Goal: among 13 crystals of three elements, find one whose minimum direct gap is 1.149 eV within 0.060 eV. Calculations use LDA in PySCF, one crystal at a time. The relaxed structures come from r2SCAN.

Each candidate's mean atomic mass is given here:

```
candidate,structure,mean atomic mass (u)
Hf3TiO8,P-4m2,59
TaIrGe,half-Heusler,149
NbTlPt,half-Heusler,164
Zn4Se3S,P-43m,66
Ag3PSe4,Pmn2_1,84
LaYO3,P-6m2,55
ZrTeO,half-Heusler,78
Cs2PtI6,Fm-3m,136
HfRhBi,half-Heusler,163
GaTlS2,I4/mcm,85
IrSbS,P2_13,115
KBiS2,R-3m,78
NbGaPt,half-Heusler,119
```

We use a trend from earlier results for crystals of three elements: where the mean atomic mass is higher, the minimum direct gap is mostly smaller.

The search begins with Cs2PtI6. The result is 0.429 eV. The value is below the target. We move to a lower mean atomic mass and try GaTlS2 (85 u), which gives 0.444 eV. This is too low, so we pick a crystal with a lower mean atomic mass: LaYO3, at 55 u. It gives 1.831 eV. A straight line through the last two results puts the target at a mean atomic mass of about 70 u. Of the remaining crystals, Zn4Se3S comes nearest (66 u). It gives 1.157 eV. This is the crystal we wanted. We stop here.